### Adjusting biaxial strain in the (100) plane to reach a chosen strain normal to the plane in TiSnPb2O6 (I4/m)

At which biaxial strain in the (100) plane does the strain normal to the plane of TiSnPb2O6 (I4/m) come to −0.73 %, within 0.20 %? Calculations with PBE, run in VASP 6.6.1, are used to settle this. No runs can be made between the listed settings, which are -2, -1, +1 and +2 %.

The first run, at −2 %, gives 1.80 %. It is known that a crystal that is stretched in a plane usually gets thinner across it. With the value so far too high, the workflow continues on the side this indicates and calculates +1 %, which yields −0.86 %. Since the result falls inside the tolerance, the search is complete after two runs. The runs, when interpolated, put the setting for exactly −0.73 % at roughly +0.85 %.